At what biaxial strain in the (001) plane does Al2TlAsC (P4mm) reach a mean nearest-neighbour distance of 2.2894 Å, to within 0.0010 Å? Calculations with PBEsol in VASP answer this. The runs are restricted to 0, +1, +2 and +3 %. No other settings can be used.

The search begins with a run at 0 %, giving 2.2617 Å. The current value is too low. It is known that stretching a crystal usually moves its atoms apart, so +1 % is the sensible next step. The run at +1 % gives 2.2708 Å.

A straight line through the last two runs reaches the target at about +3.0 %. The nearest available setting is +3 %, which gives 2.2893 Å. That is close enough to the target of 2.2894 Å, and the search stops after three runs.